**On the biaxial strain in the (0001) plane required for a prescribed electronic permittivity of SiC (P6_3mc)**

The question addressed here is at which biaxial strain in the (0001) plane the electronic permittivity of SiC (P6_3mc) reaches 7.36, within 0.02. It is answered by PBE calculations in VASP 6.6.1. The set of settings at which runs are possible is limited to 0, +1.5, +3 and +4.5 %.

The search begins at +3 %, where the value is 7.29. The value falls short of the target. Since one run does not indicate the direction of change, a second calculation is made at +4.5 %. It gives 7.41. The target, 7.36, lies between the results for +3 % and +4.5 %, which are neighbouring settings, but neither result is within the tolerance. The closest is +4.5 %, with 7.41. A linear interpolation between the two results reaches the target at about +3.9 %.